This entry searches 10 crystals of space group R-3m that contain carbon for one whose mean nearest-neighbour distance is 2.140 Å to within 0.007 Å. Candidates are calculated one after another with r2SCAN, using VASP. What is known beforehand is the mean atomic mass of each candidate, as given below.

| candidate | mean atomic mass (u) |
|---|---|
| TiNbC2 | 41.2 |
| TiTaC2 | 63.2 |
| Ti4C3O | 30.4 |
| TiVC2 | 30.7 |
| ZrHfC2 | 73.4 |
| ZrTi2WC4 | 52.4 |
| NbVC2 | 42.0 |
| Hf2Ti3CN4 | 56.9 |
| Hf6AlC7 | 84.4 |
| BaCN2 | 44.3 |

For crystals of space group R-3m that contain carbon, earlier calculations indicate that where the mean atomic mass is higher, the mean nearest-neighbour distance is mostly larger as well. This trend steers the search.

The crystal TiTaC2 comes first, and its mean nearest-neighbour distance turns out to be 2.198 Å. That is too high, so a crystal with a lower mean atomic mass is chosen next: Hf2Ti3CN4, whose mean atomic mass is 56.9 u. It gives 2.180 Å. Following a straight line through the last two results, the target should lie at a mean atomic mass of about 42.9 u. The nearest candidate still available is NbVC2, with 42.0 u, and it gives 2.143 Å. The result lies within the allowed deviation from the target, and this crystal ends the search.